The question was at which pressure the volume per atom of TaVO5 (I4mm) reaches 16.2 Å³, within 0.1 Å³. It was answered by calculations with PBE in CP2K 2026.2. No runs can be made at settings other than 0, 4, 8 and 16 GPa.

A value of 17.1 Å³ was obtained from the first run, at 0 GPa. The run so far gave a value that is too high, and pressure lowers the volume per atom. This points towards 4 GPa, which was run next and gave 16.7 Å³. By a linear estimate through the last two runs, about 9.0 GPa would be needed. At 8 GPa, the nearest setting available, 16.2 Å³ was obtained. This lies within the tolerance, and the search was stopped after three runs.

The runs referred to above are summarised in the following table, in the order in which they were performed.

| pressure (GPa) | volume per atom (Å³) |
|---|---|
| 0 | 17.1 |
| 4 | 16.7 |
| 8 | 16.2 |